This search looks for the biaxial strain in the (010) plane that brings the maximum zone-centre phonon frequency without LO shift of Ge3Se4O2 (P1) to 794.11 cm⁻¹, with a tolerance of 0.80 cm⁻¹, using r2SCAN calculations run in the unnamed code. We were able to run the calculations at -2.4, -1.2, 0, +1.2 and +2.4 %, and at no other settings.

We begin at -2.4 %, which yields 801.43 cm⁻¹. Since the value from the first run is too high and that run already used the end of the range, every remaining candidate lies on one side. The next candidate, -1.2 %, gives 797.68 cm⁻¹. A straight line through the last two runs reaches the target at about -0.1 %. The nearest available setting is 0 %, which gives 793.75 cm⁻¹. The result is close enough to the target of 794.11 cm⁻¹, and the search stops after three runs.